Finding the biaxial strain in the (001) plane that gives Ga3AlN4 (Cm) a chosen minimum direct gap

At which biaxial strain in the (001) plane does the minimum direct gap of Ga3AlN4 (Cm) reach 1.77 eV, within 0.02 eV? Calculations with PBE in VASP answer this. For this question the available settings are 0, +1, +2 and +3 %. No other values can be computed.

Starting at 0 %, the calculation gives 2.03 eV. The search began at the edge of the available settings, where the result came out too high. This leaves one direction open, and the run with +1 % gives 1.92 eV.

The last two results, joined by a straight line, reach the target at about +2.4 %. A run at +2 %, the nearest setting, gives 1.78 eV. This is close enough to the target to fall within the tolerance, and the search finishes with three runs.